We looked for a crystal among 14 crystals that contain hafnium whose band gap is 6.288 eV, within 0.300 eV, calculating one candidate at a time using DD-RSH-CAM in VASP. Be aware that the structures were not relaxed with the same method. The relaxation was done earlier with r2SCAN. Below are the candidates with their mean atomic mass, a property known in advance.

```
candidate              mean atomic mass (u)
BaHfSb2O8 (P-3m1)                     57.28
HfSnO4 (Cmmm)                         60.20
HfO2 (Pca2_1)                         70.16
HfZnN2 (I4_1/amd)                     67.97
HfSe2 (P2_1/c)                       112.14
MgHfN2 (I4_1/amd)                     57.70
BaHfAs2O8 (P-3m1)                     49.47
BaHfN2O8 (P-3m1)                      39.32
HfIrSb (half-Heusler)                164.16
BaHfP2O8 (P-3m1)                      42.15
HfSnO4 (Pnc2)                         60.20
HfS2 (P2_1/c)                         80.87
Ba3HfSnO7 (I4mm)                      68.43
HfO2 (Pbcn)                           70.16
```

The choice is guided by earlier results for crystals that contain hafnium. In these, crystals with a higher mean atomic mass mostly have a smaller band gap.

Starting with HfS2, the calculated band gap is 1.716 eV. The value falls short, which points to a crystal with a lower mean atomic mass. Next is BaHfN2O8 (39.32 u), giving 7.119 eV. A straight-line estimate through the last two results lands at a mean atomic mass of about 45.71 u. Since BaHfP2O8, at 42.15 u, is closest among the rest, it was run next and gave 8.500 eV. Here BaHfP2O8 moved the result away from the target, against expectation from the rule of thumb. The mean atomic mass alone does not settle it, and we go on. Since the value is too high, the next candidate should have a higher mean atomic mass. That is Ba3HfSnO7, at 68.43 u, and it yields 5.716 eV. Too low, so we looked for a lower mean atomic mass. The choice is HfSnO4 (Cmmm), whose mean atomic mass is 60.20 u, and the result is 5.334 eV. With HfSnO4 (Cmmm) the value went the wrong way, contrary to the rule of thumb. Clearly the mean atomic mass does not decide everything, and the search goes on. Since the value is too low, the next candidate should have a lower mean atomic mass. That is BaHfSb2O8, at 57.28 u, and it yields 6.054 eV. At 6.054 eV, the BaHfSb2O8 result meets the target, and six runs were needed in all.